The aim is a Fermi velocity of 11.60 ×10⁵ m/s for Al2Cu (I4/mmm), within 0.02 ×10⁵ m/s, by changing the pressure. Each setting was calculated with r2SCAN, using VASP 6.6.1. The crystal structures themselves had been relaxed beforehand with a different method, PBEsol. One thing to be aware of is that the setting cannot be varied freely. Runs are possible at 0, 3, 6, 9 and 12 GPa and at no other values.

At 9 GPa, the starting point, the result is 11.38 ×10⁵ m/s.

Too low so far. To see which way the value moves, a second run was made at 3 GPa, with the result 11.59 ×10⁵ m/s.

This is close enough to the target of 11.60 ×10⁵ m/s, and the search ends after two runs.